Which of 8 crystals that contain gallium has a net spin moment per atom of 1.2 μB, within 0.1 μB? The net spin moment per atom is calculated for one candidate at a time with LDA in GPAW.

Earlier calculations give the density of states near the Fermi level of each candidate, as listed below.

```
candidate          DOS within 0.2 eV of the Fermi level (states/eV per atom)
MnGa4 (Im-3m)                                                           0.60
GaCo3N (Pm-3m)                                                          0.90
GaFe (CsCl type)                                                        1.14
GaFeAg2Te4 (I-4)                                                        0.68
MnGa (P4/mmm)                                                           0.50
GaFeCo2 (Heusler)                                                       0.40
MnGaSn (P4/nmm)                                                         0.74
MnGaNi2 (I4/mmm)                                                        0.64
```

In earlier results for crystals that contain gallium, density of states near the Fermi level and net spin moment per atom have mostly moved in opposite directions, a higher density of states near the Fermi level going with a smaller net spin moment per atom. This helps decide which candidate to try.

For the first candidate, GaFe, the result is 0.3 μB.

The result is below the target. The next candidate, MnGaNi2, has a lower density of states near the Fermi level of 0.64 states/eV per atom and gives 0.9 μB.

That is too low, so a crystal with a lower density of states near the Fermi level comes next: MnGa, whose density of states near the Fermi level is 0.50 states/eV per atom. It gives 1.1 μB.

With this result the target is met, and the search among the crystals is complete.